Tuning the uniaxial stress of RuGe (CsCl type) by strain along [001] under uniaxial stress

For RuGe (CsCl type), I need the strain along [001] under uniaxial stress that brings the uniaxial stress to −9.094 GPa, within 0.900 GPa. The runs use PBEsol in GPAW. Runs are possible at -2.4, -1.2, +1.2 and +2.4 % only.

Starting point −1.2 %. Result: −4.630 GPa. Current result: too high. Because more stretching needs more tensile stress, the next setting is −2.4 %. It gives −9.716 GPa. That is within the tolerance, so I stop here.